The biaxial strain in the (10-10) plane needed for a chosen strain normal to the plane in HfSiO4 (P-6m2)

Target: a strain normal to the plane of -2.66 % for HfSiO4 (P-6m2), with a tolerance of 0.30 %. We vary the biaxial strain in the (10-10) plane and calculate each case with r2SCAN in the unnamed plane-wave code. Any run has to use one of -2, -1, +1 and +2 %. Settings in between are not available.

The first calculation is at +1 %, and it gives -1.31 %. So far the result is too high. The physics helps here: a crystal that is stretched in a plane usually gets thinner across it. Following that, we run +2 % and obtain -2.61 %. The result matches -2.66 % within the tolerance, which ends the search after two runs.